## Search over strain along [100] under uniaxial stress for a target volume per atom of PbCl2 (Pnma)

The strain along [100] under uniaxial stress is sought at which the volume per atom of PbCl2 (Pnma) comes to 26.79 Å³, to within 0.02 Å³. Runs use r2SCAN with the unnamed plane-wave code. The answer is limited to the computed settings, which are -1.6, -0.8, 0, +0.8 and +1.6 %.

The search begins at 0 % with a result of 26.71 Å³.
The last result is too low. As stretching a crystal usually gives it more volume, the next candidate is +1.6 %, whose run gives 26.90 Å³.
Drawing a straight line through the last two runs puts the target near +0.67 %. The closest available setting is +0.8 %, which gives 26.80 Å³.
This satisfies the tolerance. No more settings are tried.